Suppose we want the band gap of ZrSnS4 (single layer) to be 0.248 eV, give or take 0.004 eV. What biaxial strain in its plane is needed? Calculations with PBEsol, using ABINIT, will tell us. Runs are possible at -0.5, 0, +0.5 and +1 %, and at no other settings in between or beyond these.

At 0 %, the first run comes out at 0.217 eV. This is below the target. To see which way to move, we need a second run, so we try +0.5 % and get 0.246 eV. The result is close enough to the target value of 0.248 eV, so no further runs are needed.